Minimum direct gap of SiC (zinc blende) as a function of thickness of a hydrogen-capped film with (110) faces

For SiC (zinc blende), the thickness of a hydrogen-capped film with (110) faces is adjusted until the calculated minimum direct gap lies within 0.05 eV of 2.28 eV. All runs use RPBE in GPAW. The geometries were taken from a prior relaxation with PBE. Only the settings 4.7, 6.2, 7.8 and 9.3 Å can be computed.

The first run, at 6.2 Å, gives 2.58 eV. Too high. With one point the direction is undetermined, so the next run is at 4.7 Å: 3.05 eV. Wrong direction. Next run at 9.3 Å, on the opposite side: 2.10 eV. Since the target is bracketed by the runs at 6.2 Å and 9.3 Å, an intermediate setting, 7.8 Å, is tried next. It gives 2.28 eV. The result lies within the tolerance, so the search ends here.